Tuning ZrTiS4 (P-3m1) to a wanted in-plane stress by varying the biaxial strain in the (0001) plane

To find the biaxial strain in the (0001) plane that brings the in-plane stress of ZrTiS4 (P-3m1) to 2.18 GPa (within 0.40 GPa), I ran a series of MACE-MPA-0+D3(BJ) calculations with MACE 0.3.16. The choice is limited to -2.4, -1.2, +1.2 and +2.4 %, so any answer has to be one of those.

A first calculation at -1.2 % comes out at -2.19 GPa. At this point the result is too low. The physics helps here: more stretching needs more tensile stress. So +2.4 % is the sensible next step, and it returns 3.68 GPa. Drawing a straight line through the last two points puts the target near +1.5 %. The closest setting I can use is +1.2 %, and it gives 1.94 GPa. That is within the tolerance, so the search stops here.